Out of 11 crystals of three elements, the goal is one with a mean nearest-neighbour distance of 2.65 Å, within 0.03 Å. Candidates are calculated one after another with PBE in GPAW. The table below gives the known mean atomic mass of each candidate.

```
candidate              mean atomic mass (u)
NbMnB2 (Amm2)                            42
Si6SnPb (P-42m)                          62
Pb3Te2S (I4/mmm)                        151
SiGe4Sn3 (P3m1)                          84
AgAu3S2 (C2/m)                          127
Cd4SeS3 (P3m1)                           78
Cd3CS (Pmmm)                             76
BaAg2S2 (P-3m1)                          83
FeNiPt2 (P4/mmm)                        126
MnIrSb (half-Heusler)                   123
Ba2SbI (P4/mmm)                         131
```

A rule of thumb from earlier work on crystals of three elements: where the mean atomic mass is higher, the mean nearest-neighbour distance is mostly larger. This guides the choice here. For Cd4SeS3, the first one tried, the mean nearest-neighbour distance is 2.57 Å. To bring the value up, the next candidate needs a higher mean atomic mass. That is SiGe4Sn3, with 84 u, which gives 2.58 Å. Too low. A higher mean atomic mass should help, so MnIrSb is next, with a mean atomic mass of 123 u, and it gives 2.64 Å. So this crystal is the one, found after three runs.